This search covers 14 crystals that contain sulfur. The goal is a Young's modulus of 47.44 GPa, within 1.00 GPa. Candidates are calculated one at a time with MACE-MPA-0+D3(BJ) in MACE. We start from known values. The table shows the volume per atom of each candidate, taken from earlier calculations.

| candidate | structure | volume per atom (Å³) |
|---|---|---|
| CaSn3SeS3 | P4/mmm | 24.6 |
| NaLiS2 | P3m1 | 18.5 |
| InAgTeS | C2 | 28.5 |
| B2S3 | P3_121 | 17.8 |
| Hg7Te5SeS | Cm | 33.1 |
| In3Sb3Te2SeS6 | Cm | 25.1 |
| Cu2WSe2S2 | Fmm2 | 22.1 |
| Sn2Se3S | P3m1 | 25.0 |
| Al8Te3Se3S2 | P3m1 | 26.0 |
| Mg4HfTiS8 | P222_1 | 20.3 |
| Zn3BeCd4S8 | Pm | 21.4 |
| Zn3Be2HgS6 | P3m1 | 18.6 |
| In3Sb3Te4SeS4 | Cm | 27.1 |
| In2CdSe3S | P1 | 27.9 |

For crystals that contain sulfur, earlier results link two properties. A larger volume per atom mostly comes with a lower Young's modulus. We pick candidates with this in mind.

1. The first candidate is NaLiS2. Its Young's modulus comes out as 34.62 GPa.
2. The result is below the target. The next candidate should have a smaller volume per atom. We take B2S3, whose volume per atom is 17.8 Å³. It gives 47.85 GPa.

The tolerance is met. We have found the crystal we were looking for.